**Searching crystals of three elements for a crystal with a chosen minimum direct gap**

The task is to pick out, among 13 crystals of three elements, one with a minimum direct gap of 1.35 eV, within 0.10 eV. Each candidate is calculated in turn with PBEsol in CP2K. The mean atomic mass of all candidates is already available and is shown below.

| candidate | mean atomic mass (u) |
|---|---|
| K2PtBr6 (P4/mnc) | 84 |
| Zr3SiO8 (P2/m) | 36 |
| Ta2Cd2O7 (Fd-3m) | 64 |
| Au2GeS3 (Fdd2) | 94 |
| TiSiC2 (R3m) | 25 |
| Hf2Sb2O7 (Fd-3m) | 65 |
| Al3InN4 (Pmmm) | 31 |
| SrAs2C (R-3m) | 62 |
| B4Sb3P (P-43m) | 55 |
| Ca3CdO4 (Cmmm) | 37 |
| RbClO3 (R3m) | 34 |
| RbTaN2 (R-3m) | 74 |
| Si5SnC6 (P3m1) | 28 |

Past results for crystals of three elements suggest that a higher mean atomic mass mostly comes with a smaller minimum direct gap. The search leans on that tendency when picking candidates.

1. The search starts with Ca3CdO4, which gives 2.73 eV.
2. That is too high, so the next candidate should have a higher mean atomic mass: Ta2Cd2O7, with 64 u. It gives 2.46 eV.
3. Being too high, the result points towards a higher mean atomic mass, so K2PtBr6 is tried next. Its mean atomic mass is 84 u, and it yields 1.33 eV.

With that, the target of 1.35 eV is met within the tolerance, and the search has found its crystal after three runs.